Searching among crystals that contain cobalt for a given shear modulus

We look for a shear modulus of 27.6 GPa, within 3.0 GPa, among 8 crystals that contain cobalt. The candidates are calculated one after the other with PET-OMat-S, run in UPET. The volume per atom of each candidate has been calculated before. These results are collected below.

| candidate | volume per atom (Å³) |
|---|---|
| Co2ReMoP2 (Pmn2_1) | 12.03 |
| CoNiP2 (Pmma) | 12.21 |
| YCoPb5 (P4/mmm) | 26.83 |
| Co2NiPtGe8 (C2/m) | 16.05 |
| ScCo3Rh3P4 (Pm) | 12.84 |
| MnFe2Co8Pt (Pmm2) | 11.50 |
| Co5NiRu2 (P4/mmm) | 11.59 |
| CrCoGe2 (P2_1) | 13.19 |

A trend from earlier results guides the choice. Among crystals that contain cobalt, those whose volume per atom is larger mostly have a shear modulus that is lower.

1. We start the search with MnFe2Co8Pt and obtain 78.6 GPa.
2. That is too high, so next we pick a crystal with a larger volume per atom: CrCoGe2, at 13.19 Å³. It gives 73.6 GPa.
3. The value is above the target. We therefore choose Co2NiPtGe8, which has a larger volume per atom of 16.05 Å³, and obtain 26.9 GPa.

We are now within the tolerance, so this is the crystal the search was meant to find.